### Reaching a target density in SnPbSeS (R3m) by adjusting the pressure

Using PBEsol in ABINIT, we look for the pressure that brings the density of SnPbSeS (R3m) to 7.309 g/cm³, with a tolerance of 0.020 g/cm³. The available settings are limited to 0, 1, 2 and 3 GPa.

At 0 GPa, the first calculation yields 6.981 g/cm³. Our current value is too low, and pressure raises the density. The search therefore moves to 2 GPa, which gives 7.212 g/cm³.

From a straight line through the previous two runs, the estimate is about 2.8 GPa. The next run is at 3 GPa, as near to it as we can get, giving 7.320 g/cm³. This is close enough to the target, and no further runs are needed.